Calculations with r2SCAN in the unnamed plane-wave code were made, one candidate at a time, to find which of 9 crystals of space group Pmm2 that contain selenium reached a band gap of 2.0 eV, within 0.1 eV. Values of the mean nearest-neighbour distance for all candidates came from earlier calculations and are shown below.

```
candidate	mean nearest-neighbour distance (Å)
BeCdSeS	2.29
RbScSeO	2.36
Zr3TiSe8	2.57
Nb2SeS	2.54
RbLaSeO	2.61
Zn3CdSe4	2.48
RbYSeO	2.48
HgPbSeS	2.68
MgZn5Se6	2.46
```

In selecting candidates, I relied on the trend found earlier for crystals of space group Pmm2 that contain selenium: those with a larger mean nearest-neighbour distance mostly showed a smaller band gap.

The calculation for RbYSeO, the first candidate, gave 1.2 eV. The result was too low. A candidate with a smaller mean nearest-neighbour distance was therefore chosen, RbScSeO at 2.36 Å, and it gave 1.0 eV. The result for RbScSeO moved away from the target, against the rule of thumb, which showed that the mean nearest-neighbour distance was not all that mattered. The search was continued. To bring the value up, the search moved to a smaller mean nearest-neighbour distance: BeCdSeS, with 2.29 Å, gave 2.0 eV. This was the crystal that had been sought, and the search ended there.